## AlGa3In2As6 (Cm): adjusting the share of As replaced by Sb to set the lattice parameter b

To find the share of As replaced by Sb at which AlGa3In2As6 (Cm) has a lattice parameter b of 4.41 Å (within 0.02 Å), I ran PBEsol calculations in VASP. Calculations can only be done at 0, 33.3, 50, 83.3 and 100 %.

A first calculation at 83.3 % returns 4.36 Å. Too low, and one result says nothing about the direction. The next run, at 33.3 %, gives 4.20 Å. From the last two runs, a linear estimate lands at about 99 %. At 100 %, the closest setting available, the result is 4.41 Å. With this result inside the tolerance, the search is complete after three runs.